To find the strain along [111] under uniaxial stress at which MgInAg2 (Heusler) has a density of 7.68 g/cm³ (within 0.01 g/cm³), I ran a series of PBE calculations with Quantum ESPRESSO. The choice is restricted to -4.5, -3, -1.5 and 0 %, since those are the only settings at which runs can be made.

The search begins at 0 %, which gives 7.61 g/cm³.

Because stretching a crystal usually lowers its density, a result that is too low points toward -1.5 %. Running that setting gives 7.67 g/cm³.

The result is within the tolerance, which ends the search after two runs.